## Target mean nearest-neighbour distance for GaP (zinc blende): a scan over biaxial strain in the (001) plane

We seek the biaxial strain in the (001) plane for which the mean nearest-neighbour distance of GaP (zinc blende) equals 2.354 Å within 0.001 Å. The calculations are done with PBEsol using VASP. Runs were possible only at the settings -3, -2, -1 and 0 %.

A first calculation at -1 % returns 2.345 Å. The result so far is too low. It is known that stretching a crystal usually moves its atoms apart. The next run therefore uses 0 %. It gives 2.354 Å. The result falls within the tolerance. In total, the search took two runs.